# Density of GaAlP2 (Cm) as a function of biaxial strain in the (010) plane

At which biaxial strain in the (010) plane does the density of GaAlP2 (Cm) reach 3.11 g/cm³, within 0.01 g/cm³? We answer this with calculations using PBE in VASP. Runs can be done at 0, +1, +2 and +3 %, and at no other setting.

At +2 %, the first run gives 3.07 g/cm³.

The next run uses +1 % and gives 3.11 g/cm³. This choice follows from two facts: the value so far is too low, and stretching a crystal usually lowers its density. The result meets the target of 3.11 g/cm³ within the tolerance. The search stops here.